**Films with (11-20) faces that contain sulfur: locating a crystal with a prescribed ionisation energy**

Among 13 films with (11-20) faces that contain sulfur, the aim was to find one with an ionisation energy of 5.5 eV within 0.1 eV. The ionisation energy was calculated for one candidate at a time with PBE in GPAW. All crystal structures had been relaxed with PBEsol before these calculations. Previously calculated values of the band gap for the candidates are summarised below.

```
candidate,crystal structure,film,band gap (eV)
CdHgTeS(11-20),P3m1,8.7 Å,1.1
InAgTeS(11-20),R3m,4.0 Å,2.6
Na2BiSbS4(11-20),–,"8 Å, Sb at the surface",1.7
Zn2Cd2SeS3(11-20),–,"8 Å, Se at the surface",2.2
Zn5Si5C5S3O2(11-20),–,"8 Å, O at the surface",0.5
CdHgS2(11-20),P3m1,8.3 Å,1.4
LiScS2(11-20),P-6m2,8.7 Å,1.6
Ge3TeSeS(11-20),P3m1,9.9 Å,0.6
CaPbS2(11-20),R-3m,4.1 Å,2.7
ZnGaPS(11-20),R3m,3.8 Å,2.5
NaBiS2(11-20),–,"8 Å, Bi at the surface",1.8
ZnBeS2(11-20),R3m,9.0 Å,2.7
Hg2TeS(11-20),P3m1,8.8 Å,0.9
```

The choice was guided by earlier results for films with (11-20) faces that contain sulfur, in which a larger band gap mostly went with a higher ionisation energy.

A first calculation for Hg2TeS(11-20) yielded an ionisation energy of 5.2 eV. The result was too low, so a crystal with a larger band gap was chosen next: CdHgTeS(11-20), with a band gap of 1.1 eV. It gave 5.5 eV. This crystal was therefore the one sought, and the search ended.